For AlGa5P6 (P3m1), I determine with PET-OMat-S calculations in UPET the biaxial strain in the (0001) plane at which the mean nearest-neighbour distance comes to 2.396 Å within 0.001 Å. I could only run calculations at -1, -0.5, 0, +0.5 and +1 %, so the answer is restricted to these settings.

At 0 %, the first calculation yields 2.383 Å.

At this point my result was too low. It is known that stretching a crystal usually moves its atoms apart, so the next setting I chose was +0.5 %, and it yielded 2.391 Å.

The last two runs, joined by a straight line, put the target at roughly +0.81 %. At +1 %, the nearest available setting, I find 2.396 Å.

This matches the target of 2.396 Å within the tolerance, so I stopped the search after three runs.